**Determination of the pressure required for a target minimum direct gap in CdSe (zinc blende)**

The minimum direct gap of CdSe (zinc blende) was calculated with FLEUR at the PBEsol level for several values of the pressure, until a value of 0.60 eV was reached within 0.01 eV. The available settings are restricted to 0, 2, 4, 6 and 8 GPa.

A value of 0.47 eV resulted from the initial run at 0 GPa.

The first run was performed at an end of the range of settings and fell short of the target. The remaining candidates therefore lay on one side only, and the calculation was repeated with 4 GPa, giving 0.60 eV.

The target of 0.60 eV is thus met within the tolerance, and the search was concluded after two runs.